## Which biaxial strain in the (100) plane yields the wanted in-plane stress in AlAg2Pt2As (P4mm)

Which biaxial strain in the (100) plane gives AlAg2Pt2As (P4mm) an in-plane stress of 0.216 GPa? A deviation of up to 0.070 GPa is accepted. The in-plane stress is calculated with PET-OMat-S in UPET. The available settings are -1, -0.5, +0.5 and +1 %. No others can be computed.

At +1 %, the result is 0.520 GPa. The result is too high, and more stretching needs more tensile stress. So -0.5 % is the next setting. It yields -0.405 GPa. A straight line through the last two results points to +0.51 %. The nearest setting we can use is +0.5 %. It gives 0.252 GPa. This is within the tolerance. The search ends.

The table lists all runs in the order they were made.

| strain (%) | in-plane stress (GPa) |
|---|---|
| 1 | 0.520 |
| -0.5 | -0.405 |
| 0.5 | 0.252 |